The question is which of 11 crystals of space group Amm2 that contain phosphorus reaches a minimum optical phonon frequency of 72 cm⁻¹ within 2 cm⁻¹. Calculations with PET-OMat-S in UPET address one candidate at a time. The bulk modulus of each candidate is known from earlier calculations:

| candidate | bulk modulus (GPa) |
|---|---|
| Al4SbAsP2 | 67 |
| Al4As3P | 71 |
| B4PN3 | 266 |
| Sr4In2PN | 29 |
| In8As5P3 | 52 |
| Ga4SbAsP2 | 59 |
| TaNb4P5 | 188 |
| Al3BSbAs2P | 74 |
| Ga2In2SbP3 | 56 |
| In4SbAsP2 | 48 |
| CoNi2Cu3P3 | 166 |

Earlier results for crystals of space group Amm2 that contain phosphorus show that those with a higher bulk modulus mostly have a higher minimum optical phonon frequency. This guides the choice of candidates. Starting with Sr4In2PN, the calculation gives 33 cm⁻¹. The value is too low. Al4As3P, with a higher bulk modulus of 71 GPa, comes next and gives 71 cm⁻¹. This is the crystal that was sought. The search ends.